At which share of In replaced by Sn does the distance to the site's neighbours of In4Sb3As (P-43m) come to 2.877 Å, within 0.003 Å? This is determined below with PBE in VASP. The settings considered here are restricted to 0, 6.25, 12.5 and 25 %.

At 6.25 %, a value of 2.851 Å is obtained. Since the value is too low and the direction of change is not yet known, a second calculation is carried out at 0 %, yielding 2.828 Å. From a straight line through the two most recent results, the target is expected at about 13.3 %. The run is made at 12.5 %, the nearest available setting, and gives 2.869 Å. Although the value moved toward the target, it did not reach it, and the search is continued at 25 %, which gives 2.883 Å. Between the neighbouring settings 12.5 % and 25 %, the computed values pass the target of 2.877 Å, but neither is within the tolerance. The smallest deviation is found for 25 %, at 2.883 Å. Interpolating linearly between the two gives an estimate of about 19.6 % for the target.